# Search among crystals that contain iron for a target density

The search concerns 11 crystals that contain iron, of which one with a density of 9.4 g/cm³ (within 0.3 g/cm³) is wanted. Each density is calculated separately with PET-OMat-S in UPET. Values of the mean atomic mass are known for all candidates and are summarised below.

```
candidate	structure	mean atomic mass (u)
Fe2Co5	C2/m	58
Li4Fe4SbAsP2	I4mm	42
Fe2Co3Pt	P-3m1	81
HfFePd6	P4/mmm	109
Fe5Ni3Pt2	P2/m	85
Zr2Fe8WMo	P3m1	76
Ca2LaFeO6	R-3	37
LiFe3Co3SiGe3	R3m	54
ZnFeTe2	P-3m1	94
MnFeO2	I4_1/amd	36
Sc2Fe3Ru3C2	P-4m2	58
```

It is known from earlier results for crystals that contain iron that the density is mostly higher when the mean atomic mass is higher. The search is directed accordingly. For HfFePd6, taken first, the density is found to be 11.8 g/cm³. This is too high, so a crystal with a lower mean atomic mass is taken next: Fe5Ni3Pt2, with 85 u. It gives 11.3 g/cm³. As the value is too high, Zr2Fe8WMo is calculated next, its mean atomic mass being lower at 76 u. The result is 9.5 g/cm³. This crystal matches the target of 9.4 g/cm³, and the search is stopped.